Which of 11 films that contain sulfur has an electron affinity of 1.5 eV, within 0.1 eV? We calculate the electron affinity with PBEsol in GPAW 26.7.0, one candidate at a time. The table below gives the band gap for each candidate, taken from earlier calculations.

| candidate | crystal structure | film | band gap (eV) |
|---|---|---|---|
| HfSO(001) | P2_13 | 8.5 Å | 2.10 |
| Sn3Te2S(10-10) | P-3m1 | 7.5 Å | 0.46 |
| BaAg2S2(11-20) | P-3m1 | 8.6 Å | 1.06 |
| Ge2SnS3(11-20) | P3m1 | 3.8 Å | 1.11 |
| Pb4TeSe2S(100) | I4/mmm | 6.2 Å | 1.05 |
| Pb2P2S7(001) | C2 | 14.6 Å | 1.70 |
| Ca2SF2(11-20) | – | 10 Å, Ca at the surface | 3.09 |
| MgZnS2(11-20) | R3m | 7.8 Å | 2.82 |
| ZnHgSeS(11-20) | R3m | 6.1 Å | 1.32 |
| K4C4S3N4O(010) | – | 13 Å, O at the surface | 4.26 |
| Pb6SeS5(100) | C2/m | 12.6 Å | 0.88 |

For films that contain sulfur, earlier results suggest that the electron affinity is mostly smaller where the band gap is larger. We use this as a guide.

The first candidate is Pb2P2S7(001), and its electron affinity comes out as 4.1 eV. The result lies above the target, so we pick K4C4S3N4O(010), whose band gap of 4.26 eV is larger. Its result is 1.4 eV. That is within the tolerance, so the search ends with this crystal.